**The minimum direct gap of Ga6SbAsP4 (Pm) as a function of biaxial strain in the (001) plane**

To pin down the biaxial strain in the (001) plane at which Ga6SbAsP4 (Pm) had a minimum direct gap of 0.55 eV, within 0.02 eV, a series of GLLB-SC runs was made in GPAW 26.7.0. The atomic positions and cells came from an earlier relaxation with PBEsol. Only a fixed set of settings was available for the simulations: -3.6, -2.4, -1.2 and 0 %.

A first calculation at 0 % yielded 1.00 eV.

An extreme setting opened the search and produced a value above the target. The next step therefore went the only way left, to −1.2 %, where the result was 0.99 eV.

The result moved toward the target without reaching it, so the search continued to −3.6 %, which gave 0.55 eV.

This result fell within the tolerance, so no further runs were needed. In all, the search took three runs.